This section searches 13 crystals that contain selenium for one with a maximum zone-centre phonon frequency without LO shift of 215 cm⁻¹ to within 10 cm⁻¹, calculating the maximum zone-centre phonon frequency without LO shift of each candidate in turn with PET-MAD-S 1.6 in UPET 0.3.1. Earlier calculations give the following values of the mean nearest-neighbour distance for the candidates.

```
candidate           mean nearest-neighbour distance (Å)
Zr2SeC (R-3m)                                     2.454
Ge4Se3S (Pmmm)                                    2.776
Hg4SeS3 (P3m1)                                    2.582
CsLiNb2Se6 (R32)                                  2.658
GeSnSe2 (R-3m)                                    2.886
Zr2SeS (Imm2)                                     2.691
MgCdSe2 (P3m1)                                    2.598
Rb2Na2Se3S3 (Cm)                                  2.608
CuPb4Se4S4 (R3m)                                  2.569
GeSn2Te2Se (P-3m1)                                3.012
Sn2Pb3SeS4 (R3m)                                  2.961
Cu3AsSe3S (R3m)                                   2.317
HfZnCu2Se4 (I-42m)                                2.439
```

For crystals that contain selenium, earlier results indicate that the maximum zone-centre phonon frequency without LO shift is mostly lower when the mean nearest-neighbour distance is larger. This is used to select candidates.

Starting with Rb2Na2Se3S3 gives 430 cm⁻¹. Since the result exceeds the target, the search turns to GeSn2Te2Se, whose mean nearest-neighbour distance is larger, at 3.012 Å. Its result is 153 cm⁻¹. The straight line through the two latest results reaches the target near a mean nearest-neighbour distance of 2.922 Å. The nearest candidate left is GeSnSe2, at 2.886 Å, which gives 163 cm⁻¹. Since the result falls short of the target, the search turns to Ge4Se3S, whose mean nearest-neighbour distance is smaller, at 2.776 Å. Its result is 185 cm⁻¹. Too low. Moving to a smaller mean nearest-neighbour distance, Zr2SeS (2.691 Å) is calculated next and gives 296 cm⁻¹. Search ended without a match. From the results obtained and the search rule, the wanted crystal should have a mean nearest-neighbour distance between 2.691 Å and 2.776 Å. No untried candidate falls in this interval. Closest result: Ge4Se3S, with 185 cm⁻¹.